We want the share of Si replaced by Ge at which Si (diamond) has a density of 3.13 g/cm³, to within 0.10 g/cm³. The runs use r2SCAN in VASP 6.6.1. The available settings are 0, 25, 62.5, 87.5 and 100 %. There are no runs at any other setting.

We start at 100 %. That gives 5.27 g/cm³. Too high at an extreme setting means the search can only move one way. The next run uses 87.5 % and returns 4.95 g/cm³. A linear estimate from the last two runs gives about 16 %. The closest available setting is 25 %, and it gives 3.14 g/cm³. That meets the target of 3.13 g/cm³ within the tolerance, which ends the search.